### The mean nearest-neighbour distance of Zr3PbO4F6 (Fm-3m) as a function of the pressure

This section asks which pressure gives Zr3PbO4F6 (Fm-3m) a mean nearest-neighbour distance of 2.136 Å, within 0.003 Å. Each run is a PBEsol calculation in Quantum ESPRESSO. Runs can be carried out at 0, 4, 8, 12 and 16 GPa but not in between or beyond these settings.

The search begins at 0 GPa, with a result of 2.178 Å. It is well established that pressure usually brings the atoms closer together. With the current value too high, the sensible next choice is 4 GPa, and it yields 2.163 Å. A straight line through the last two runs reaches the target at about 11.2 GPa. The nearest available setting is 12 GPa, which gives 2.138 Å. That is within the tolerance, so the search stops here.

The following table brings together each of the runs described above, kept in their original order.

\begin{tabular}{lr}
\hline
pressure (GPa) & mean nearest-neighbour distance (Å) \\
\hline
0 & 2.178 \\
4 & 2.163 \\
12 & 2.138 \\
\hline
\end{tabular}